At which biaxial strain in the (001) plane does the in-plane stress of AlInAg2Te4 (I-4) equal -0.58 GPa, within 0.07 GPa? Calculations with r2SCAN in VASP 6.6.1 settle it. The search is limited to -1.6, -0.8, +0.8 and +1.6 %. Runs cannot be made at any other setting.

The search starts at +1.6 %. The result is 0.65 GPa. The value so far is too high. It is known that more stretching needs more tensile stress. The next setting is therefore -0.8 %. It gives -0.35 GPa. The last two runs define a straight line. It meets the target near -1.35 %. The run is made at -1.6 %, the nearest setting, and gives -0.72 GPa. Settings -1.6 % and -0.8 % are adjacent. One result lies above -0.58 GPa and the other below. Neither falls within the tolerance. The search stops here. The nearest result is -0.72 GPa, from -1.6 %. A straight-line estimate for the target is about -1.30 %.